The aim was to find the strain along [0001] under uniaxial stress for which the minimum direct gap of Zn8TeSe7 (R3m) equals 0.537 eV within 0.010 eV. All runs used LDA in SIESTA. Prior to these calculations, the geometries were relaxed with PBEsol. Calculations are available only at the following settings: -1.5, -0.75, 0, +0.75 and +1.5 %.

An initial calculation at 0 % yields 0.429 eV. This is too low, and since the direction of change is not yet known, a second run was made at -0.75 %. It gives 0.483 eV. A linear estimate from the last two results places the target near -1.50 %. At the closest available setting, -1.5 %, we obtain 0.534 eV. The result is within the tolerance, so no further runs were required.